In this example, runs with PBEsol in VASP 6.6.1 are made at different settings of biaxial strain in the (110) plane until the volume per atom of TiO2 (I4_1/amd) lies within 0.020 Å³ of 11.334 Å³. Calculations are available only at the following settings: 0, +1.5, +3 and +4.5 %.

We begin at +1.5 %, which yields 11.498 Å³.

So far the value is too high. It is known that stretching a crystal usually gives it more volume. The search therefore moves to 0 %, with the result 11.347 Å³. The target is reached within the tolerance after two runs, and the search ends here.